I looked for the biaxial strain in the (0001) plane at which the mean nearest-neighbour distance of ScN (P6_3/mmc) hits 2.0994 Å (tolerance 0.0030 Å), using LDA in VASP 6.6.1. Runs are only available at -1.5, -0.75, 0, +0.75 and +1.5 %.

I started at 0 % and got 2.1174 Å.

So far the result is too high. Because stretching a crystal usually moves its atoms apart, the setting moves to -0.75 %, which gives 2.1014 Å.

This is within the tolerance, and the search is done.